Tuning the number of layers to reach a chosen energy above the bulk in CuTe (Pmmn)

The goal is an energy above the bulk of 0.714 J/m² for CuTe (Pmmn), within 0.008 J/m². We look for the number of layers that gives it. The runs use PBE+D3(BJ) in GPAW. The catch is that runs exist for 1, 2, 3 and 4 layers and for nothing in between.

The search begins at 1 layer, which gives 0.605 J/m². At the extreme setting used first, the computed value is too low. The remaining settings lie on a single side, and 2 layers is taken next. It gives 0.673 J/m². The value improved but has not reached the target. So we continue to 4 layers, which gives 0.758 J/m². We have bracketed it. The target falls between 2 layers and 4 layers. The next run is at 3 layers, giving 0.714 J/m². This meets the target 0.714 J/m² within the tolerance. No more runs are needed.